A search among crystals that contain iron for a specified mean nearest-neighbour distance

Among 12 crystals that contain iron, a crystal with a mean nearest-neighbour distance of 2.73 Å, within 0.03 Å, is sought. The candidates are calculated individually with PBEsol in VASP 6.6.1.

For all candidates, the mean atomic mass is available in advance, as follows.

```
candidate    structure  mean atomic mass (u)
Fe2Ni3Pt        P4/mmm                    80
Fe2CoNi2          P4/m                    58
Ba2FeWO6         Fm-3m                    61
VFeSb2O6            R3                    45
Fe2Ni2PdPt3       Cmmm                   115
LuYFe4           F-43m                    81
CrFeBi2          P-3m1                   131
Fe2Co3Cu3        P-4m2                    60
BaFe2S4         P6_322                    54
NbFeB            P-62m                    53
FeSnBi2O6           R3                    69
BiFeO3            P4mm                    63
```

Earlier results for crystals that contain iron show that those with a higher mean atomic mass mostly also have a larger mean nearest-neighbour distance. This relation guides the choice of the next candidate.

Calculation begins with FeSnBi2O6, which gives 2.09 Å. The last value being too low, Fe2Ni2PdPt3 follows, with a higher mean atomic mass of 115 u. It returns 2.62 Å. On a linear estimate from the last two results, a mean atomic mass of roughly 125 u is required. The nearest remaining candidate is CrFeBi2, at 131 u, which yields 2.72 Å. This crystal therefore meets the requirement, and the search concludes after three runs.